At which strain along [001] under uniaxial stress does the volume per atom of AlP (zinc blende) reach 20.60 Å³, within 0.01 Å³? Calculations with PBEsol in VASP answer this. Calculations are available only at -2, -1, 0, +1 and +2 %.

The first run, at 0 %, gives 20.47 Å³. So far the value was too low. The search moved to +1 % because stretching a crystal usually gives it more volume. This run gave 20.54 Å³.

A linear estimate from the last two runs puts the target near +1.9 %. The closest setting is +2 %, which gives 20.60 Å³. This is within the tolerance, and the search ended.